The task is to find, among 10 crystals that contain hafnium, one with a volume per atom of 16.8 Å³ within 0.4 Å³. Candidates are calculated one by one with r2SCAN+rVV10 in VASP.

The mean atomic mass of each candidate is already known:

```
candidate  structure  mean atomic mass (u)
Hf2TeSe2S       P3m1                   112
HfNCl           R-3m                    76
ZrHfSe2S2         Pm                    82
HfSe         WC type                   129
HfPtSe2S2      P-3m1                    99
HfS2          P6_3mc                    81
HfTiPb2O6      Fm-3m                    74
HfTaSi2       P4/mmm                   104
HfIN            R-3m                   106
HfTiC2          P3m1                    63
```

For crystals that contain hafnium, earlier results link a higher mean atomic mass to a larger volume per atom in most cases. The choice of the next candidate follows this trend.

The calculation for HfSe comes first and yields 19.1 Å³.

To lower the result, a crystal with a lower mean atomic mass is taken: Hf2TeSe2S (112 u). Its result is 25.8 Å³.

The rule of thumb fails for Hf2TeSe2S, whose result moved away from the target. The mean atomic mass does not settle the matter alone. Since the value lies above the target, HfTiPb2O6 is chosen next for its lower mean atomic mass of 74 u. It yields 12.9 Å³.

A linear estimate from the last two results points to a mean atomic mass of about 85 u. The closest remaining candidate is ZrHfSe2S2, at 82 u, which gives 24.0 Å³.

By a linear estimate, the target lies at a mean atomic mass of about 77 u. The next candidate is HfNCl, nearest at 76 u, with a result of 16.8 Å³.

The result lies within the tolerance, so this crystal is the one sought. The search took five runs.